### Finding the share of P replaced by As at which LiZnP (half-Heusler) reaches a target band gap

Using CP2K with PBE, we search for the share of P replaced by As that gives LiZnP (half-Heusler) a band gap of 1.02 eV, accepting any result within 0.04 eV of this value. Runs are available at 0, 25, 50, 75 and 100 % and at no other setting.

Starting at 75 %, we obtain 0.71 eV.

Since the value is too low and a single point cannot indicate which way to proceed, a second run at 50 % follows. It gives 0.92 eV.

The last step went in the right direction but not far enough, so we continue further to 25 %, which gives 1.04 eV.

Since this falls inside the tolerance, the search ends, after three runs in total.

The following table gives every run of the procedure in the sequence in which it was performed.

```
share replaced (%)  band gap (eV)
75                           0.71
50                           0.92
25                           1.04
```